The task is to find the strain along [001] under uniaxial stress at which the volume per atom of Sc5In2N7 (I4/mmm) reaches 12.084 Å³, within 0.009 Å³. We answer this with PBE calculations in VASP. Calculations are available only at the following settings: -1.5, -0.75, 0, +0.75 and +1.5 %.

The first run, at +0.75 %, gives 12.043 Å³. The next run uses +1.5 %. It was chosen because the value so far is too low and because stretching a crystal usually gives it more volume. The result is 12.090 Å³.

The result is within the tolerance, which ends the search. From interpolation between the runs, the setting for exactly 12.084 Å³ is about +1.404 %.